Calculations with PBE+D4 in the unnamed code are made, one candidate after another, to find which of 15 crystals that contain sulfur reaches a density of 2.6 g/cm³ within 0.2 g/cm³. As a guide, the table below gives the mean atomic mass, which is known for every candidate:

```json
[
  {"candidate": "TaS2 (CdI2 type)", "mean atomic mass (u)": 81.69},
  {"candidate": "PbS (P1)", "mean atomic mass (u)": 119.63},
  {"candidate": "Li2S (antifluorite)", "mean atomic mass (u)": 15.31},
  {"candidate": "PtS2 (CdI2 type)", "mean atomic mass (u)": 86.40},
  {"candidate": "ZnS (wurtzite)", "mean atomic mass (u)": 48.72},
  {"candidate": "MgS (zinc blende)", "mean atomic mass (u)": 28.18},
  {"candidate": "SnS2 (CdI2 type)", "mean atomic mass (u)": 60.94},
  {"candidate": "PbS2 (R3m)", "mean atomic mass (u)": 90.44},
  {"candidate": "ZrS (rock salt)", "mean atomic mass (u)": 61.64},
  {"candidate": "HgS (zinc blende)", "mean atomic mass (u)": 116.33},
  {"candidate": "WS2 (P6_3/mmc)", "mean atomic mass (u)": 82.65},
  {"candidate": "CdS (wurtzite)", "mean atomic mass (u)": 72.23},
  {"candidate": "ZnS (P6_3mc)", "mean atomic mass (u)": 48.72},
  {"candidate": "PbS (rock salt)", "mean atomic mass (u)": 119.63},
  {"candidate": "MgS (rock salt)", "mean atomic mass (u)": 28.18}
]
```

Within crystals that contain sulfur, earlier calculations show that a higher density mostly accompanies a higher mean atomic mass. Candidates are chosen with this in mind. The first candidate is CdS, for which the density comes out as 4.8 g/cm³. Being too high, this result points to a crystal with a lower mean atomic mass. The choice falls on ZnS (wurtzite) (48.72 u), which yields 4.2 g/cm³. This is too high, so a crystal with a lower mean atomic mass is taken next: MgS (rock salt), whose mean atomic mass is 28.18 u. It gives 2.7 g/cm³. This crystal is the one sought, and the search concludes after three runs.